Calculations with LDA in VASP are used to find, among 13 crystals that contain zinc, a crystal with a band gap of 0.839 eV, within 0.100 eV. The candidates are treated one at a time. Prior to these calculations, the crystal structures were relaxed with PBEsol.

The mean atomic mass of each candidate is already known and is listed in the following table.

| candidate | structure | mean atomic mass (u) |
|---|---|---|
| CaZnW2O8 | P2 | 50.09 |
| MgZnSiO4 | I2_12_12_1 | 25.97 |
| MgZn2CdO4 | Pm | 41.43 |
| ZnH4SeN2 | P2_1 | 22.05 |
| ZnSe | zinc blende | 72.18 |
| Na2HfZnO4 | C2/m | 44.23 |
| Zn3CdTe3Se | P4/mmm | 96.29 |
| Mg2ZnHgTe4 | Cm | 103.12 |
| ZnCdW2O8 | P2 | 56.12 |
| Mn2ZnAu | P4/mmm | 93.06 |
| Cu2ZnSnSe4 | I-42m | 78.38 |
| Zn3Pt3Ge2 | Pm | 115.83 |
| MgZnSe2 | P3m1 | 61.91 |

Earlier results for crystals that contain zinc show that those with a higher mean atomic mass mostly have a smaller band gap. This tendency guides the choice of candidates here. The first candidate is ZnCdW2O8, with a band gap of 2.832 eV. The result is above the target, which points to a crystal with a higher mean atomic mass. For Mg2ZnHgTe4, with a mean atomic mass of 103.12 u, the value obtained is 0.819 eV. This crystal is therefore the one that was sought, and the search ends after two runs.